A search was made for the strain along [11-20] under uniaxial stress that brought the volume per atom of Sc2VN3 (P-3m1) to 10.239 Å³, within 0.010 Å³, using calculations with PET-OMAD-S in UPET 0.3.1. No settings other than 0, +1.2, +2.4 and +3.6 % could be used for the runs.

A first calculation was carried out at +2.4 % and gave 10.169 Å³.

The current value was too low, and because stretching a crystal usually gives it more volume, the search turned to the side this implied. At +3.6 % the result was 10.233 Å³.

This value satisfied the tolerance set for the target, and the search finished after two runs in total.